We look for the pressure that brings the lattice parameter c of Zn4Te2SeS (Amm2) to 11.236 Å, within 0.020 Å, calculating each setting with PBEsol in Quantum ESPRESSO. We can only run the calculations at 0, 2, 4 and 6 GPa.

The first run, at 2 GPa, gives 11.400 Å. So far the result is too high. We know that pressure usually shortens the lattice parameters, so the next run uses 6 GPa. It gives 11.187 Å. With 2 GPa and 6 GPa on either side of the target, we try 4 GPa in between and get 11.288 Å. The search stops here. The results for 4 GPa and 6 GPa, adjacent settings, enclose the target of 11.236 Å, but neither is close enough. We record 6 GPa, with 11.187 Å, as the closest, and estimate by linear interpolation that the target would be reached at about 5.0 GPa.